The target is a band gap of 7.189 eV, within 0.100 eV, among 8 crystals that contain oxygen. We evaluate the candidates singly with WC in GPAW with local orbitals. We take the crystal structures as relaxed with r2SCAN and do not relax them again.

Each candidate comes with a known mean atomic mass, listed below.

| candidate | structure | mean atomic mass (u) |
|---|---|---|
| BeO | P4_2/mnm | 13 |
| ZnO | CsCl type | 41 |
| HgO | CsCl type | 108 |
| GaCuO2 | P6_3/mmc | 41 |
| Sc2TaNbO8 | P1 | 41 |
| Sc2TaNbO8 | C2 | 41 |
| PbO | CsCl type | 112 |
| CdO | CsCl type | 64 |

The choice follows a trend in earlier results for crystals that contain oxygen: a higher mean atomic mass usually comes with a smaller band gap. ZnO comes first and gives 0.000 eV. Too low. The next candidate, BeO, has a lower mean atomic mass (13 u) and yields 7.162 eV. That matches the target of 7.189 eV, and the search stops after two runs.